Here we search for one setting. What biaxial strain in its plane brings the film height of ScInTe2S (single layer) to 6.85 Å? We accept any result within 0.02 Å. The runs use UPET with PET-OMat-S. The available settings are -2, -1, 0, +1 and +2 %. No values in between can be computed here.

We begin with a run at 0 %. It returns 6.67 Å.

The result lies below the target. One run gives no direction, so we test -2 %. That gives 6.84 Å. This is within the tolerance, and the search ends. In total we made two runs.